Which of 16 crystals that contain germanium has a band gap of 0.67 eV, within 0.06 eV? We answer this by calculating the band gap with r2SCAN in the unnamed plane-wave code, one candidate after the other.

To guide the choice, here is the mean atomic mass of every candidate, known before the search.

```
candidate,mean atomic mass (u)
SiGe3 (R3m),61.5
Si3Ge (P-4m2),39.2
Ge3S (Cu3Au type),62.5
EuPtGe3 (I4mm),113.0
Si7Ge (P-43m),33.7
ZnGeP2 (chalcopyrite),50.0
GaGeTe (R-3m),90.0
ScAgGe3 (cubic perovskite),74.1
Ge3N4 (P6_3/m),39.1
ZnGeP2 (I-42d),50.0
NaGeI3 (cubic perovskite),95.3
CsGeBr3 (cubic perovskite),89.1
GeBr (CsCl type),76.3
NaGeBr3 (cubic perovskite),67.1
WGe (rock salt),128.2
CrGe (rock salt),62.3
```

For crystals that contain germanium, earlier results suggest that the band gap is mostly smaller when the mean atomic mass is higher. The choice of candidates follows this trend.

1. For the first candidate, ZnGeP2 (chalcopyrite), the calculation gives 1.43 eV.
2. The target lies below this result, so the search continues with GeBr, which has a higher mean atomic mass of 76.3 u. It yields 0.00 eV.
3. Drawing a straight line through the last two results, we expect the target near a mean atomic mass of 64.0 u. The closest remaining candidate is Ge3S at 62.5 u, which gives 0.00 eV.
4. Since the value is too low, we pick SiGe3, whose mean atomic mass is lower at 61.5 u. The calculation gives 0.65 eV.

This is the crystal the search was looking for.